Searching silicon-doped crystals for a target substitution energy

Among 11 silicon-doped crystals, the search looks for a substitution energy of 1.84 eV, within 0.07 eV. Each candidate receives its own calculation with PET-OMat-S in UPET 0.3.1.

The table below lists the change in volume per atom for each candidate, taken from earlier calculations.

| candidate | crystal structure | defect | change in volume (%) |
|---|---|---|---|
| SnSb | rock salt | Si-doped, cell of 32 atoms | −1.3 |
| Na4HgP2 | R-3m | Si-doped, cell of 28 atoms | 1.3 |
| Al3SbAs2 | Imm2 | Si-doped, cell of 30 atoms | −1.5 |
| Cd3As2 | P4_2/nmc | Si-doped, cell of 40 atoms | −0.7 |
| Li2PNO2 | Cmc2_1 | Si-doped, cell of 36 atoms | 2.0 |
| B6AsP5 | Cm | Si-doped, cell of 36 atoms | 0.6 |
| Hf2TiCN2 | P3m1 | Si-doped, cell of 24 atoms | 4.5 |
| Ga2O3 | R-3c | Si-doped, cell of 40 atoms | −1.3 |
| AlAuO2 | P6_3/mmc | Si-doped, cell of 32 atoms | −0.1 |
| Al4Ag | P-6m2 | Si-doped, cell of 40 atoms | −0.3 |
| Na2LiGaAs2 | Cmce | Si-doped, cell of 24 atoms | 0.2 |

For silicon-doped crystals, earlier results link a larger change in volume per atom to a higher substitution energy in most cases. The choice of the next candidate follows this trend.

A calculation for Si-doped Cd3As2, the first candidate, gives a substitution energy of 1.13 eV. Since the value lies below the target, the search picks Si-doped B6AsP5, whose change in volume per atom of 0.6 % is larger. It gives 1.36 eV. Too low. A candidate with a larger change in volume per atom follows, namely Si-doped Na4HgP2 at 1.3 %, and yields 1.91 eV. This matches the target of 1.84 eV, and the search ends after three runs.